The question addressed was at what biaxial strain in the (0001) plane the density of SiGe3 (P3m1) would be 4.432 g/cm³, with a tolerance of 0.010 g/cm³. It was answered by a series of PET-OMat-S calculations in UPET. No settings other than -1.5, -0.75, 0, +0.75 and +1.5 % could be used for the runs.

Starting at +0.75 %, the calculation gave a value of 4.408 g/cm³. The current value was too low, and because stretching a crystal usually lowers its density, the search turned to the side this implied. At 0 % the result was 4.465 g/cm³. The target of 4.432 g/cm³ lay between the results for the neighbouring settings 0 % and +0.75 %, but neither came within the tolerance. The closer of the two was +0.75 %, with 4.408 g/cm³. A straight-line interpolation between the two results placed the target at about +0.43 %.